In this example, runs with r2SCAN in VASP are made at different settings of pressure until the Fermi velocity of ZrH2 (I4/mmm) lies within 0.1 ×10⁵ m/s of 5.3 ×10⁵ m/s. The setting can take only the values 0, 5, 10 and 15 GPa, and each run uses one of these.

The search starts at 0 GPa. The result there is 4.5 ×10⁵ m/s.

An extreme setting was used first, and the value it produced is below the target. Because no setting lies further out, the search proceeds inward to 5 GPa, which gives 4.8 ×10⁵ m/s.

A straight line through the last two runs reaches the target at about 13.3 GPa. The nearest available setting is 15 GPa, which gives 5.2 ×10⁵ m/s.

Since this value is within the tolerance, no further run is needed. In total, the search took three runs.